One candidate at a time, r2SCAN calculations in GPAW are used to find which of 11 crystals of space group P-3m1 reaches a minimum direct gap of 3.57 eV, to within 0.10 eV. The table below lists the formation energy for each candidate, as obtained in earlier calculations.

```
candidate,formation energy (eV/atom)
CaMg2P2,-1.15
ScGaCu2O4,-2.02
CaZn2Sb2,-0.56
CsCu3S2,-0.64
Sn2PbTe3,-0.34
Mg3Se2S,-1.53
SrZn2As2,-0.82
Na2PdC2,-0.07
Ca3P2,-1.31
MgAl2C2,-0.22
Cs3BrCl2,-2.20
```

The selection was guided by earlier results for crystals of space group P-3m1, according to which those with a higher formation energy mostly have a smaller minimum direct gap.

The first candidate is Cs3BrCl2. Its minimum direct gap comes out as 5.10 eV. This is too high, so a crystal with a higher formation energy is taken next: Ca3P2, with −1.31 eV/atom. It gives 2.52 eV. From a straight line through the latest two points, a formation energy of about −1.67 eV/atom is expected. Mg3Se2S (−1.53 eV/atom) is calculated next: 3.53 eV. The crystal sought is therefore this one. No further candidates were examined.